Goal: a minimum optical phonon frequency of 42.38 cm⁻¹, within 2.00 cm⁻¹, among 9 crystals that contain cadmium. Method r2SCAN, program GPAW 26.7.0, one crystal per run.

From earlier calculations, volume per atom is already available for each candidate:

```
candidate                   volume per atom (Å³)
CsCdCl3 (cubic perovskite)                 28.95
ZnCd3Se4 (Pm)                              27.11
K2CdSiS4 (I-42m)                           27.94
NaCdSb (Pnma)                              26.80
Hf2Cd (I4/mmm)                             21.62
ZnCdSe2 (P-4m2)                            25.52
CdS (wurtzite)                             25.32
ZnCdSe2 (R3m)                              25.57
Zr2Cd (I4/mmm)                             22.14
```

Previous results for crystals that contain cadmium: larger volume per atom, mostly lower minimum optical phonon frequency. Used to order the candidates. Began with Hf2Cd, which gives 85.46 cm⁻¹. Above target. The next candidate, NaCdSb, has a larger volume per atom of 26.80 Å³ and returns 40.26 cm⁻¹. This is too low, so the next candidate has a smaller volume per atom: ZnCdSe2 (R3m), with 25.57 Å³. It gives 42.38 cm⁻¹. This crystal fits. No further candidates checked.